### Tuning Ga4Se3S (P3m1) to a set band gap through the biaxial strain in the (0001) plane

For Ga4Se3S (P3m1), the biaxial strain in the (0001) plane is changed until the band gap comes to 1.32 eV, within 0.04 eV. Method: PBE+D3(BJ). Program: GPAW 26.7.0. Runs are available only at -2, -1, 0, +1 and +2 %.

Run 1 at 0 % gives 0.91 eV. The result is too low. One point does not give a direction. So the next run is at −1 %, giving 1.14 eV. A linear estimate from the last two runs puts the target at about −1.8 %. The next run is at −2 %, the nearest setting. Result: 1.31 eV. That is close enough to 1.32 eV. Search done after three runs.